**Matching a given mean nearest-neighbour distance among crystals that contain titanium**

Which of 11 crystals that contain titanium has a mean nearest-neighbour distance of 2.152 Å, within 0.040 Å? To answer this, the mean nearest-neighbour distance is computed for each candidate in turn, with r2SCAN in VASP. The candidates and their known mean atomic mass are listed below.

```
candidate       structure  mean atomic mass (u)
TiSiGe2O8            Pmmn                  29.1
TiNiSi       half-Heusler                  44.9
TiO2                 Pbcn                  26.6
TiWO5                  C2                  44.5
TiGaAu2           Heusler                 127.9
MgTiO3                R-3                  24.0
Ti2Al2RhRu3        P4/mmm                  69.5
Hf2Ti3C2N3           Imm2                  56.7
TiTaVAl5           P4/mmm                  51.8
HfTi2MoO8            Pmmm                  41.5
TiTa2VC2               Pm                  80.8
```

Earlier results for crystals that contain titanium show that a higher mean atomic mass mostly goes with a larger mean nearest-neighbour distance. This tendency guided the choice of candidates.

MgTiO3 is calculated first and gives 1.906 Å. To raise the result, a candidate with a higher mean atomic mass is selected: TiWO5 (44.5 u), giving 1.851 Å. TiWO5 does not follow the rule of thumb, as its result lies further from the target. Factors other than the mean atomic mass thus contribute. The search proceeds. Since the result is too low, Ti2Al2RhRu3 is chosen next for its higher mean atomic mass of 69.5 u. Its calculated value is 2.586 Å. The straight line through the two latest results indicates a mean atomic mass of about 54.7 u. Among those left, Hf2Ti3C2N3, at 56.7 u, is nearest. It yields 2.168 Å. Its value lies within the tolerance, and it is thus the crystal sought.